# Tuning the density of SnBi2Sb2Te7 (P3m1) by biaxial strain in the (0001) plane

The aim is to find the biaxial strain in the (0001) plane that brings the density of SnBi2Sb2Te7 (P3m1) to 6.842 g/cm³, to within 0.007 g/cm³. Calculations use rev-vdW-DF2 in VASP. Only the settings 0, +0.8, +1.6 and +2.4 % are available for runs.

Starting at 0 %, the calculation yields 6.933 g/cm³.

Next comes +0.8 %, chosen because stretching a crystal usually lowers its density and the value so far is too high. This run gives 6.885 g/cm³.

Drawing a straight line through the last two points puts the target near +1.52 %. We run the closest available setting, +1.6 %, and get 6.839 g/cm³.

Since this falls within the tolerance, no further run is needed.

The following table gives each run in turn, from first to last.

\begin{tabular}{lr}
\hline
strain (\%) & density (g/cm³) \\
\hline
0 & 6.933 \\
0.8 & 6.885 \\
1.6 & 6.839 \\
\hline
\end{tabular}